Out of 13 crystals of three elements, we want the one with a band gap of 2.998 eV, within 0.200 eV. Calculations use TASK in GPAW and treat one candidate at a time. The structures used here were not relaxed with the same method: they had been relaxed with HSE06 beforehand.

As a guide we use the mean atomic mass, known for all candidates and listed below.

| candidate | mean atomic mass (u) |
|---|---|
| AlCuTe2 (Pmn2_1) | 86 |
| GaCuSe2 (I-42d) | 73 |
| CdTiO3 (I4/mcm) | 42 |
| ScVO4 (I4_1/amd) | 27 |
| ScCuS2 (R-3m) | 43 |
| SrCaF4 (P4/mmm) | 34 |
| Ge3PbTe4 (Cm) | 117 |
| SnPb5S6 (C2/m) | 112 |
| AgAsSe2 (R3m) | 85 |
| CaZrO3 (I4/mcm) | 36 |
| Si3Ge3N8 (R3) | 30 |
| MgPbP2 (I-42d) | 73 |
| TiZnO3 (I4/mcm) | 32 |

In earlier work on crystals of three elements, crystals with a higher mean atomic mass mostly had a smaller band gap. We rely on this trend, within crystals of three elements, to pick the next candidate.

1. Our first candidate, CaZrO3, gives 5.014 eV.
2. The value exceeds the target, so MgPbP2, with a higher mean atomic mass of 73 u, comes next and gives 1.318 eV.
3. As the value falls short of the target, the next candidate is chosen with a lower mean atomic mass. This is ScCuS2 (43 u), which yields 1.909 eV.
4. The result is below target, so CdTiO3, with a lower mean atomic mass of 42 u, is next. It gives 2.872 eV.

The search ends here, since this is the crystal we wanted.